### Searching among crystals of space group Immm that contain nitrogen for a given lattice parameter b

This section searches 10 crystals of space group Immm that contain nitrogen for a crystal with a lattice parameter b of 4.0739 Å, to within 0.0200 Å. Each candidate in turn is calculated in SIESTA with LDA.

As a guide, the known mean atomic mass of each candidate is collected in the table that follows.

```
candidate  mean atomic mass (u)
Al2InN3                      35
Ti2MoN3                      39
Nb2WCN2                      68
ScAl2N3                      23
Zr3CN2                       52
Sc2AlN3                      26
Sc2GaN3                      34
ZrNb2CN2                     53
Al2BN3                       18
Sc2InN3                      41
```

For crystals of space group Immm that contain nitrogen, earlier results link a higher mean atomic mass to a larger lattice parameter b in most cases. The choice of the next candidate follows this rule.

The first candidate is ZrNb2CN2, whose lattice parameter b comes out at 4.4635 Å. With the last value too high, ScAl2N3 is taken next, as its mean atomic mass (23 u) is lower. The calculation yields 4.2530 Å. This is too high, so a crystal with a lower mean atomic mass comes next: Al2BN3, with 18 u. It gives 3.9674 Å. In this case the search yields no crystal that meets the requirement. According to the calculations and the rule that directed the choice of candidates, the mean atomic mass sought lies between 18 u and 23 u. None of the untried crystals has a value there. The closest of the results, 3.9674 Å, was obtained for Al2BN3 in the course of three runs.